The aim is to find the strain along [001] under uniaxial stress at which the mean nearest-neighbour distance of Si (diamond) reaches 2.3655 Å, within 0.0010 Å. This is determined by calculations with PBE in ABINIT 10.8.3. Calculations are available only at the following settings: -3, -1.5, 0, +1.5 and +3 %.

The search begins at 0 %, where the result is 2.3682 Å. The present value is too high. As stretching a crystal usually moves its atoms apart, the appropriate next setting is -3 %. The calculation at this setting gives 2.3584 Å. A straight line through the last two runs reaches the target at about -0.8 %. The nearest available setting is -1.5 %, which gives 2.3630 Å. No available setting reproduces 2.3655 Å within the tolerance. The neighbouring settings -1.5 % and 0 % bracket the target, and the better of them, -1.5 %, gives 2.3630 Å. A straight line through both results reaches the target at approximately -0.8 %.